Out of 10 crystals that contain arsenic we seek one whose band gap is 1.3 eV to within 0.1 eV, computing the band gap for one candidate at a time with PW91 in FLEUR MaX-R8.1. The structures used here had been relaxed beforehand with a different method, PBE. The table gives the known mean atomic mass of all candidates.

```
candidate     structure  mean atomic mass (u)
TaMo3As4          P-6m2                  96.1
Al4AsP3            Amm2                  34.5
InAs        zinc blende                  94.9
Al2SbAs           P-4m2                  62.7
AlGa3As2P2         Amm2                  56.0
GaAlAs2           P-4m2                  61.6
Ga2SbAs           P-4m2                  84.0
GaInAs2            P3m1                  83.6
BAs         zinc blende                  42.9
Ca2Hg2SbAs         P4mm                 113.0
```

The choice of candidates is guided by a trend seen in earlier results for crystals that contain arsenic: where the mean atomic mass is higher, the band gap is mostly smaller.

1. We start with InAs. Its band gap comes out as 0.0 eV.
2. The value is too low, so the search turns to a lower mean atomic mass: Al4AsP3, at 34.5 u, gives 1.4 eV.

That is within the tolerance, so this is the crystal the search was meant to find.